# Setting the in-plane stress of SnPb3Te4 (P4/mmm) by means of the biaxial strain in the (001) plane

At what biaxial strain in the (001) plane does the in-plane stress of SnPb3Te4 (P4/mmm) come to 1.223 GPa, within 0.300 GPa? Calculations with AM05 in SIESTA provide the answer. Only a fixed set of settings could be run, namely -2.4, -1.2, +1.2 and +2.4 %.

The first run, at -1.2 %, gave -1.692 GPa. The last result was too low, and because more stretching needs more tensile stress, the following run used +1.2 %. It returned 1.431 GPa. This falls within the tolerance, and the search was complete. An interpolation between the runs places the exact value of 1.223 GPa at about +1.04 %.